Finding the pressure for a set mean nearest-neighbour distance in CdGeAs4P2 (P-6m2)

The task is to find the pressure that brings the mean nearest-neighbour distance of CdGeAs4P2 (P-6m2) to 2.5547 Å, within 0.0050 Å. Each run uses PET-OMAD-S in UPET. Runs are possible at 0, 3, 6 and 12 GPa only.

The first run, at 0 GPa, gives 2.6077 Å. The value so far is too high. Since pressure usually brings the atoms closer together, the search moves to 3 GPa, which gives 2.5790 Å. A straight line through the last two runs reaches the target at about 5.5 GPa. The nearest available setting is 6 GPa, and it gives 2.5550 Å. With this result inside the tolerance, the search concludes after three runs.